Which of 12 crystals that contain gallium has a minimum direct gap of 0.78 eV, to within 0.07 eV? Each candidate is calculated in turn with r2SCAN in GPAW.

Previously calculated values of the mean nearest-neighbour distance are as follows for each candidate.

| candidate | mean nearest-neighbour distance (Å) |
|---|---|
| AlGaIn2As4 (P-4m2) | 2.52 |
| AgGaS2 (P-4m2) | 2.37 |
| LiGaHg2Te4 (I-4) | 2.70 |
| Ga3AgAs2Te2 (P-4m2) | 2.55 |
| YGaN2 (P-4m2) | 2.08 |
| Ga2CdSiAs4 (I-42m) | 2.42 |
| Al3Ga5As8 (Cm) | 2.46 |
| AlGa3AsP3 (R3m) | 2.38 |
| GaP (wurtzite) | 2.37 |
| ScAlGaN3 (P3m1) | 2.11 |
| AlGaIn8As10 (Cm) | 2.57 |
| AlGa2BAs4 (Cm) | 2.27 |

Earlier results for crystals that contain gallium show that those with a larger mean nearest-neighbour distance mostly have a smaller minimum direct gap, which guides the choice of candidate.

First, Ga3AgAs2Te2 is calculated: 0.27 eV.

As the result is too low, the search moves to a smaller mean nearest-neighbour distance, choosing Ga2CdSiAs4 (2.42 Å). This gives 0.80 eV.

This is the crystal being sought, so the search ends here.